### Search over thickness of a film with (11-20) faces for the band gap of MgZn2O3 (P3m1)

Calculations with PBEsol in Quantum ESPRESSO 7.5 determine the thickness of a film with (11-20) faces at which the band gap of MgZn2O3 (P3m1) comes to 1.86 eV, within 0.02 eV. Runs are available only at 4.8, 6.5, 8.1 and 9.7 Å.

At 9.7 Å, the first result is 1.62 eV.

An end-of-range setting was used first. Its value was too low, and only one direction was left open. The next run, at 6.5 Å, gave 1.85 eV. The target of 1.86 eV is met within the tolerance, and the search is complete.